### Finding the pressure that gives N (Pa-3) a chosen minimum direct gap

The minimum direct gap of N (Pa-3) is to be brought to 7.475 eV, within 0.040 eV, by a suitable choice of pressure. The calculations use r2SCAN+D3(BJ) in the unnamed plane-wave code. The choice is limited to 0, 1.5, 3 and 4.5 GPa, since these are the only settings at which runs can be made.

The first run, at 0 GPa, gives 8.116 eV.

The first run used a setting at one end of the available range, and its result was too high. Only settings on one side of it remain, so the next run uses 3 GPa, which gives 7.459 eV.

This is within the tolerance of the target, so the search ends after two runs.

By interpolation between the runs, the setting for exactly 7.475 eV is about 2.93 GPa.